The aim here is to find the pressure at which the lattice parameter c of Ti2NbMoO8 (C2/m) reaches 4.7033 Å, to within 0.0100 Å. This was done with calculations using optB88-vdW in SIESTA 5.4.2. For this part of the report, the only settings that could be modelled were 0, 2, 4 and 8 GPa.

Starting at 0 GPa gives a value of 4.7531 Å. It is known that pressure usually shortens the lattice parameters. As the result up to this point was too high, this pointed towards 2 GPa, which gave 4.7387 Å. A straight line through the last two runs reaches the target at about 6.9 GPa. The nearest available setting is 8 GPa, which gives 4.6783 Å. The last two runs, joined by a straight line, point to about 5.5 GPa. At 4 GPa, the closest setting to that, the value is 4.7259 Å. None of the available settings met the tolerance. The target, 4.7033 Å, lies between the results for 4 GPa and 8 GPa, two neighbouring settings, and 4 GPa comes closest with 4.7259 Å. Drawing a straight line between the two results gives an estimate of about 5.9 GPa for the target.